### Search over share of Al replaced by Ga for a set mean nearest-neighbour distance of AlN (rock salt)

The mean nearest-neighbour distance of AlN (rock salt) should come to 2.100 Å (tolerance 0.005 Å). The share of Al replaced by Ga is varied, and each setting is calculated with CHGNet 0.3.0+D3(BJ) in the chgnet package. Runs can be done only at 0, 25, 50, 75 and 100 %.

The first setting tried is 100 %, which gives 2.122 Å. With the first run at the end of the range and the result too high, the search can only go one way. 50 % comes next and gives 2.066 Å. Straight-line estimate: 80 %. The run at 75 %, nearest to it, yields 2.101 Å. Close enough to 2.100 Å. Stopped after three runs.